Selecting from crystals of space group Fmmm by net spin moment per atom

I wanted to find which of 11 crystals of space group Fmmm has a net spin moment per atom of 1.579 μB, within 0.080 μB, calculating the net spin moment per atom for one candidate at a time with PBEsol in VASP. From earlier calculations I already have the volume per atom for every candidate, as shown in the following table.

\begin{tabular}{lr}
\hline
candidate & volume per atom (Å³) \\
\hline
Fe3Co2 & 10.9 \\
MnHg2Ge2 & 19.2 \\
Ti2Nb2Co3Ru & 13.8 \\
TiTaN2O & 11.3 \\
Fe2Co & 10.9 \\
TaAl2Co & 14.4 \\
VFe4 & 11.1 \\
Fe4Ni & 10.8 \\
MnHg2Pb2 & 25.3 \\
CoPdB & 10.1 \\
MnHg2Sn2 & 22.3 \\
\hline
\end{tabular}

Earlier results for crystals of space group Fmmm show that those with a larger volume per atom mostly have a smaller net spin moment per atom. I use this to guide the choice. I began with Fe4Ni, whose net spin moment per atom I calculated as 1.906 μB. Since the value exceeds the target, I took TiTaN2O, whose volume per atom is larger at 11.3 Å³. The result was 0.177 μB. Since the value falls short of the target, I took Fe3Co2, whose volume per atom is smaller at 10.9 Å³. The result was 2.112 μB. The result is above the target. Next came VFe4, with a larger volume per atom of 11.1 Å³, which gave 1.540 μB. This crystal is the one I was looking for.